To find which of 8 crystals of space group C2/m that contain oxygen reaches an effective electron mass of 0.319 mₑ, to within 0.010 mₑ, the candidates go through LDA calculations in the unnamed code one at a time. Earlier calculations give the minimum direct gap of each candidate, as listed below.

| candidate | minimum direct gap (eV) |
|---|---|
| HfSiGe2O8 | 2.536 |
| Li2TaSbO6 | 3.431 |
| HfCd2SnO6 | 1.990 |
| ZrSiGe2O8 | 2.409 |
| SiGe2SnO8 | 2.165 |
| Ga3InCu4O8 | 0.974 |
| HfSnPb2O6 | 2.354 |
| Ca2HfSnO6 | 4.160 |

The search is guided by earlier results for crystals of space group C2/m that contain oxygen, in which a larger minimum direct gap usually came with a larger effective electron mass. The first candidate is SiGe2SnO8, with an effective electron mass of 0.284 mₑ. The value falls short, which calls for a larger minimum direct gap. Next comes ZrSiGe2O8, with 2.409 eV, and it yields 0.432 mₑ. If the last two results are joined by a straight line, the target falls at a minimum direct gap of roughly 2.223 eV. Of the remaining crystals, HfSnPb2O6 (2.354 eV) is nearest, and it yields 0.313 mₑ. That is close enough to the target to end the search, after three runs, with this crystal.